PBE calculations with CP2K 2026.2 locate the biaxial strain in its plane giving HfPt3Se8 (single layer) a film height of 3.078 Å (tolerance 0.005 Å). The accessible settings are restricted to 0, +0.8, +1.6 and +2.4 %.

At 0 %, the result is 3.178 Å.
An end setting was tried first, and its result exceeded the target. Settings on one side are left, so +1.6 % is run next, yielding 3.111 Å.
A linear estimate from the last two runs points to about +2.39 %. We run the nearest setting, +2.4 %, and obtain 3.077 Å.
This meets the target of 3.078 Å within tolerance, ending the search after three runs.

All runs described above are listed below in the order performed.

| strain (%) | height (Å) |
|---|---|
| 0 | 3.178 |
| 1.6 | 3.111 |
| 2.4 | 3.077 |